In this protocol the electron affinity of 12 films that contain aluminium is calculated one crystal after the other with WC in SIESTA 5.4.2 until one of them reaches 4.5 eV within 0.1 eV. Before these calculations, the crystal structures had been relaxed with PBE. The following table lists the band gap of each candidate, as known from earlier calculations.

```
candidate,crystal structure,film,band gap (eV)
Al2In3As2P3(11-20),R3m,4.1 Å,1.931
GaAlP2(11-20),R3m,7.8 Å,1.281
Al2O3(100),C2/m,5.8 Å,4.134
AlInBAs3(11-20),P3m1,7.9 Å,0.862
ZnAlInO4(11-20),R3m,6.6 Å,1.739
Al2Ga2AsP3(010),Cm,7.8 Å,1.662
YAlO3(11-20),R-3c,8.0 Å,3.903
LaAlO3(100),I4/mcm,8.1 Å,3.751
AlBSbAs(11-20),R3m,7.8 Å,0.316
Ga3AlN4(010),Cm,6.4 Å,2.010
AlCuH4(100),Cmmm,5.9 Å,0.643
AlInCu2O4(010),C2/m,7.7 Å,0.291
```

Among films that contain aluminium, a larger band gap has in earlier results mostly gone together with a smaller electron affinity. The search uses this to decide which candidate to try.

We begin with Al2O3(100), and the calculation gives 3.0 eV. To raise the value toward the target, a crystal with a smaller band gap is chosen next: GaAlP2(11-20), at 1.281 eV, which gives 4.1 eV. This is too low, so the next candidate should have a smaller band gap. We choose AlCuH4(100), whose band gap is 0.643 eV, and obtain 4.1 eV. The result is below the target, so we continue with AlInCu2O4(010), a candidate with a smaller band gap (0.291 eV), and obtain 4.5 eV. The crystal therefore matches the target within the tolerance and is the one the search was looking for.